Which of 12 crystals of two elements has an effective hole mass of 0.657 mₑ, within 0.030 mₑ? The effective hole mass is calculated with PBE in Quantum ESPRESSO, one candidate at a time. Earlier calculations give the band gap for each candidate. The values are listed below.

```
candidate     structure  band gap (eV)
SiC         zinc blende          1.375
Si7Sn             I-42m          0.456
CuI         zinc blende          1.095
Ge3C5             P-43m          1.143
AgBr        zinc blende          1.128
TiO2             P2_1/c          2.352
GaP                R-3m          0.807
BAs         zinc blende          1.208
Na2Te      antifluorite          2.018
Si13Ge              R3m          0.559
Hf3N4             Fd-3m          1.014
Ta2O5              Cmmm          2.207
```

Among crystals of two elements, those with a larger band gap mostly have a larger effective hole mass. We use this trend to choose the next candidate.

The search begins with AgBr. The result is 0.584 mₑ. Since the result is too low, the next choice is BAs, with a larger band gap of 1.208 eV. The calculation gives 0.232 mₑ. BAs does not follow the rule of thumb. Its result lies further from the target. The band gap is clearly not the only factor, and the search goes on. Since the result is too low, the next choice is SiC, with a larger band gap of 1.375 eV. The calculation gives 0.492 mₑ. The result is below the target, so we pick a crystal with a larger band gap. This is Ta2O5, with 2.207 eV. It yields 2.236 mₑ. The result is above the target, so we pick a crystal with a smaller band gap. This is Na2Te, with 2.018 eV. It yields 0.649 mₑ. That is within the tolerance. The answer is Na2Te, with 0.649 mₑ.